We look for the thickness of a film with (100) faces that gives Ta4WC5 (I4/m) a surface energy of 2.015 J/m², within 0.020 J/m², using PBE calculations in Quantum ESPRESSO. The settings that can be run are 3.5, 7.1, 10.6 and 14.1 Å, and nothing in between.

At 10.6 Å, the first run gives 1.937 J/m².

At this point the result is too low, but one run cannot show the direction. A second run at 3.5 Å yields 2.223 J/m².

Next comes 7.1 Å, between 3.5 Å and 10.6 Å, whose results lie on either side of the target. It gives 2.015 J/m².

This result lies within the tolerance, and the search ends here.